Biaxial strain in the (0001) plane needed for BaGaAg2 (R-3m) to reach a target Fermi velocity

At which biaxial strain in the (0001) plane does the Fermi velocity of BaGaAg2 (R-3m) come to 5.441 ×10⁵ m/s, within 0.020 ×10⁵ m/s? LDA calculations in SIESTA 5.4.2 were used to find out. The structures were not relaxed in these runs. They had been relaxed earlier with PBEsol. The available runs covered 0, +0.5, +1 and +1.5 %, and nothing in between or beyond.

At 0 %, the initial run yielded 5.765 ×10⁵ m/s. The search started from an end setting, where the value was found to be too high. This left settings on one side only. +0.5 % followed and yielded 5.662 ×10⁵ m/s. The last two runs, joined by a straight line, indicated about +1.57 %. At +1.5 %, the closest available, the result was 5.447 ×10⁵ m/s. This satisfied the target value, 5.441 ×10⁵ m/s, within the tolerance. The search was stopped after three runs.